The task is to find the biaxial strain in the (001) plane at which GePb7O8 (Cm) has a density of 9.34 g/cm³, to within 0.02 g/cm³. Calculations with rev-vdW-DF2, performed in VASP, provide the answer. Calculations can be carried out only at the following settings: -2, -1, 0, +1 and +2 %.

The first run, at 0 %, gives 9.23 g/cm³. Because the current value is too low and stretching a crystal usually lowers its density, the setting is moved accordingly. The run at -1 % gives 9.33 g/cm³. The result falls within the tolerance, and the search stops after two runs.